## Finding the right pressure for a chosen lattice parameter c in Zr3Al3C5 (P6_3/mmc)

The aim is to find the pressure that gives Zr3Al3C5 (P6_3/mmc) a lattice parameter c of 27.524 Å, within 0.010 Å. This is worked out with a series of calculations using r2SCAN in VASP 6.6.1. Results can be obtained for 0, 1.5, 3, 4.5 and 6 GPa and nothing in between.

The search opens at 0 GPa, with a result of 27.628 Å.

Physics gives a clear hint here, since pressure usually shortens the lattice parameters. As the value so far is too high, the next step is 1.5 GPa, which yields 27.553 Å.

The result moved toward the target without reaching it. A run further on, at 4.5 GPa, gives 27.408 Å.

The target lies between the results at 1.5 GPa and 4.5 GPa, so the next run is at 3 GPa, in between. It gives 27.480 Å.

The search ends without a match. Settings 1.5 GPa and 3 GPa sit next to each other and bracket the target of 27.524 Å, but both results miss it by more than the tolerance. Of the two, 1.5 GPa comes closer, with 27.553 Å. Drawing a straight line between them puts the target at roughly 2.1 GPa.